Target: a Young's modulus of 113 GPa, within 20 GPa, among 11 crystals of space group P-3m1. Calculations are PBEsol in VASP 6.6.1, one candidate per run.

Earlier calculations give the following volumes per atom for the candidates:

```
candidate	volume per atom (Å³)
Pb3Te2S	30.6
Si3Sn	23.3
La2S3	25.5
SrCa2As2	29.8
Cs3P2Cl9	28.7
Gd2SeO2	17.5
TaMoN2	10.2
HfNb2C3	11.4
Y3Sc2InN6	13.0
Cs2RbI3	44.6
Zr2PC	15.3
```

I go by a trend among crystals of space group P-3m1: a larger volume per atom usually comes with a lower Young's modulus.

I started with Y3Sc2InN6 and got 292 GPa. That is too high, so next is a crystal with a larger volume per atom: La2S3, at 25.5 Å³. It gives 58 GPa. The linear estimate from the last two results is a volume per atom of about 22.6 Å³. The closest remaining candidate is Si3Sn, at 23.3 Å³, which gives 105 GPa. This is within tolerance, so the search ends here after three runs.